Screening crystals that contain tin by band gap

Out of 14 crystals that contain tin, we want one whose band gap comes to 2.7 eV, with a tolerance of 0.1 eV. The band gap is computed with TASK in GPAW 26.7.0, one candidate after another. We did not relax the structures with the same method. They had already been relaxed with HSE06.

The following table gives the known mean atomic mass for each candidate.

```
candidate	structure	mean atomic mass (u)
Cd2Ag4GeSnS8	Pm	69.01
SnS2	I-42d	60.94
HfCd2Cu4SnS8	Amm2	64.54
SnSeS	I2_12_12_1	76.58
CaSnO3	cubic perovskite	41.36
ZrSnPb2O6	Pmm2	72.03
MgSnO3	cubic perovskite	38.20
SnS	Cmcm	75.38
ZnSnAs2	I-42d	83.48
SnO2	P4_2/nmc	50.24
SnPbTeSe	Pm	133.12
SnS2	Fd-3m	60.94
SnPbTe2	R3m	145.28
SnSe2	I-42d	92.22
```

We can use a trend from earlier results here. For crystals that contain tin, those with a higher mean atomic mass mostly have a smaller band gap.

For ZnSnAs2, the first crystal we try, the result is 0.8 eV. Too low. We pick MgSnO3, whose mean atomic mass is lower at 38.20 u, and obtain 3.5 eV. A linear estimate from the last two results points to a mean atomic mass of roughly 51.62 u. The closest candidate left is SnO2, at 50.24 u, which gives 2.6 eV. This is the crystal we were looking for, so the search stops here.